### Searching crystals of space group R-3m for a target maximum zone-centre phonon frequency without LO shift

Here, 10 crystals of space group R-3m are candidates. One of them should have a maximum zone-centre phonon frequency without LO shift of 683.22 cm⁻¹, within 20.00 cm⁻¹. The candidates are calculated one by one with MACE-MPA-0, using MACE. Values of bulk modulus from earlier calculations are available for all candidates. They are shown here.

```
candidate   bulk modulus (GPa)
TiCo4W                   197.2
Li4ZnP2                   35.8
Mg3Zn2O5                 159.3
Ti3AlN4                  237.0
Hf4WC5                   312.1
AgMo                     149.5
ScZn2Al3O8               179.8
Y3In2N5                  145.8
SrAg4P2                   65.5
Zr3CrN4                  226.6
```

For crystals of space group R-3m, earlier results indicate that bulk modulus and maximum zone-centre phonon frequency without LO shift mostly rise together. The candidates are chosen with this in mind. First, Y3In2N5 is calculated. The result is 499.11 cm⁻¹. Too low a value is found. Next comes Zr3CrN4, whose bulk modulus is higher, at 226.6 GPa. The result is 468.27 cm⁻¹. For Zr3CrN4, the value moved the wrong way. The bulk modulus is therefore not the only factor. The search goes on. Since the result is below the target, the next candidate should have a higher bulk modulus. We pick Hf4WC5 (312.1 GPa), which gives 684.99 cm⁻¹. With this crystal, the search is complete after three runs.